This entry records a search for the pressure at which Ti2O (CdI2 type) attains a density of 5.103 g/cm³ to within 0.008 g/cm³, using GFN1-xTB in tblite. Calculations for this entry are available only at 0, 2, 4 and 6 GPa.

The search begins at 0 GPa, where the result is 4.937 g/cm³. Given that pressure raises the density, a result that is too low calls for a move toward 4 GPa. The run there gives 5.047 g/cm³. By a linear estimate from the last two runs, the target should lie near 6.0 GPa. Using the closest available setting, 6 GPa, gives 5.100 g/cm³. The result lies within the allowed deviation from the target, so the search ends after three runs.